### FeCo (CsCl type): the biaxial strain in the (001) plane for a given volume per atom

The question is which biaxial strain in the (001) plane brings the volume per atom of FeCo (CsCl type) to 11.80 Å³ within 0.01 Å³. It is answered by runs with MEAM in LAMMPS 22 Jul 2025. Results can be obtained at -2, -1, 0, +1 and +2 % only.

The search starts at 0 %. The result is 11.68 Å³.

So far the value is too low. It is known that stretching a crystal usually gives it more volume. This points to +1 % as the next setting. The result is 11.74 Å³.

The linear estimate from the last two runs is about +2.0 %. The next run uses the nearest available setting, +2 %, and gives 11.80 Å³.

This matches the target of 11.80 Å³ within the tolerance. The search stops here.